This search targets a density of 6.62 g/cm³, within 0.05 g/cm³, for LaTi2SbO6 (Cm), varying the pressure. All runs use AM05 in SIESTA 5.4.2. Runs can be performed at 0, 4, 8 and 16 GPa, and at no other setting.

A first calculation at 16 GPa gives 6.73 g/cm³. It is known that pressure raises the density. As the value was too high, the search moved to 4 GPa, and the result was 6.33 g/cm³. Since the results at 4 GPa and 16 GPa bracket the target, a run is made at 8 GPa, which lies between them. It gives 6.48 g/cm³. Neither 8 GPa nor 16 GPa gives a result within the tolerance of the target value, although the target of 6.62 g/cm³ lies between their results and no setting lies between them. The best available result is 6.73 g/cm³, at 16 GPa. By linear interpolation, the target would be reached near 12.5 GPa.